Calculations with r2SCAN in VASP 6.6.1 were run on 8 crystals of space group P4_12_12, one at a time, to find one whose effective hole mass reached 1.885 mₑ within 0.050 mₑ. Earlier calculations had given the minimum direct gap for every candidate. These values are listed below.

| candidate | minimum direct gap (eV) |
|---|---|
| HgP4 | 0.732 |
| CO2 | 7.524 |
| GeS2 | 2.627 |
| CdP4 | 1.387 |
| GeTe2 | 1.183 |
| SiO2 | 6.333 |
| GeSe2 | 1.831 |
| GeO2 | 4.135 |

Guide for the choice: in earlier results for crystals of space group P4_12_12, those with a larger minimum direct gap mostly also had a larger effective hole mass.

1. A first calculation on GeSe2 gave an effective hole mass of 0.674 mₑ.
2. Too low, so a crystal with a larger minimum direct gap was taken next: SiO2 (minimum direct gap 6.333 eV). It gave 1.863 mₑ.

That matched the target of 1.885 mₑ within the tolerance, and the search among crystals stopped here.